**Finding the strain along [001] under uniaxial stress at which AlFe (CsCl type) has the desired mean nearest-neighbour distance**

Calculations with PBE, run in CP2K, are used to find the strain along [001] under uniaxial stress that gives AlFe (CsCl type) a mean nearest-neighbour distance of 2.4929 Å within 0.0005 Å. Only the settings -2, -1, 0, +1 and +2 % are available for runs.

The first run, at 0 %, gives 2.4906 Å.

As stretching a crystal usually moves its atoms apart, and the present result is too low, the setting +1 % lies on the appropriate side. Its run gives 2.4932 Å.

This is within the tolerance, and the search ends here.

By interpolation between the runs, the exact value of 2.4929 Å corresponds to about +0.88 %.